**Selecting a crystal from crystals of space group P4/mmm by its transverse speed of sound**

Here 10 crystals of space group P4/mmm are screened for a transverse speed of sound of 2.7 km/s, within 0.1 km/s. The transverse speed of sound of each candidate is computed separately with PBEsol in Quantum ESPRESSO.

The table below lists the volume per atom for each candidate. The values come from earlier calculations.

| candidate | volume per atom (Å³) |
|---|---|
| LiNiO2 | 7.696 |
| TiNbH4 | 7.331 |
| ZrNbC2 | 11.781 |
| TiNbC2 | 10.504 |
| Ca2MgAsN | 18.822 |
| Pb2TeSe | 30.874 |
| Ti2RuMo | 14.673 |
| HfNbC2 | 11.581 |
| ZrHfCN | 12.029 |
| RbAgCl2 | 27.055 |

The choice of candidates rests on earlier results for crystals of space group P4/mmm. In these, the transverse speed of sound is mostly lower where the volume per atom is larger.

The first calculation is for HfNbC2. It yields a transverse speed of sound of 4.4 km/s. Since the result is too high, Ca2MgAsN is chosen next for its larger volume per atom of 18.822 Å³. It yields 4.2 km/s. The result is above the target. The next candidate, RbAgCl2, has a larger volume per atom of 27.055 Å³ and gives 1.6 km/s. The three runs did not yield a crystal that meets the target of 2.7 km/s. On the basis of the results and the search rule, such a crystal would have a volume per atom between 18.822 Å³ and 27.055 Å³. There is no remaining candidate in that range. The closest value obtained was 1.6 km/s, for RbAgCl2.